This section searches for the strain along [1-100] under uniaxial stress at which Zr6FeTe2 (P-62m) has a volume per atom of 20.51 Å³, within 0.02 Å³. The runs use PBEsol in Quantum ESPRESSO 7.5. Results are available for -3, -1.5, 0, +1.5 and +3 %, and nowhere in between.

A first calculation at −1.5 % yields 20.38 Å³. It is known that stretching a crystal usually gives it more volume. With the current value too low, the next setting is +1.5 %, and it gives 20.62 Å³. A linear estimate from the previous two runs gives about +0.1 %. Next comes 0 %, the nearest available setting, with 20.50 Å³. Since this lies within the tolerance of the target, no further runs are needed.